At which pressure does AlGaIn2P4 (R3m) have a mean nearest-neighbour distance of 2.413 Å, within 0.001 Å? Calculations with r2SCAN in VASP provide the answer. The calculations can only be run at the following settings: 0, 1, 2 and 3 GPa.

We start at 3 GPa and obtain 2.396 Å. Our current result is too low. We know from physics that pressure usually brings the atoms closer together. This points to 2 GPa as the next setting, and the calculation gives 2.404 Å. The linear estimate from the last two runs is about 0.9 GPa. The nearest available setting is 1 GPa, and there the value is 2.413 Å. The result therefore meets the target of 2.413 Å within the tolerance, and we end the search.